Which of 9 aluminium vacancies has a defect formation energy of 8.21 eV, within 0.30 eV? Defect formation energy is calculated one candidate at a time with r2SCAN in VASP. Outward shift of the neighbours for each candidate, from earlier calculations:

```
candidate	crystal structure	defect	mean outward shift of neighbours (Å)
Al5Cu	P-3m1	Al vacancy (site 2 of 3), cell of 23 atoms	-0.02
Al3SbAs2	P3m1	Al vacancy (site 3 of 6), cell of 35 atoms	0.03
TiTaAl4	Amm2	Al vacancy (site 1 of 4), cell of 35 atoms	-0.02
AlGaInN3	P3m1	Al vacancy, cell of 23 atoms	0.29
Al3GaSbN3	–	Al vacancy (site 3 of 3), sheet, cell of 31 atoms	0.20
TaNb2Al12Mo	Pmmm	Al vacancy (site 6 of 6), cell of 31 atoms	-0.06
AlGaAg2Se4	I-4	Al vacancy, cell of 31 atoms	-0.09
Al2InN3	P3m1	Al vacancy (site 4 of 4), cell of 47 atoms	0.24
TiAl6W	C2/m	Al vacancy (next to 8 Al, 3 Ti and 1 W), cell of 23 atoms	-0.04
```

In earlier results for aluminium vacancies, the defect formation energy is mostly higher when the outward shift of the neighbours is larger. This is used to pick candidates.

Start with the Al vacancy in Al3GaSbN3. Its defect formation energy is 7.77 eV. The value lies below the target, and a candidate with a larger outward shift of the neighbours is taken: the Al vacancy in Al2InN3 (0.24 Å), which gives 8.28 eV. That meets the target. The search ends with this crystal after two runs.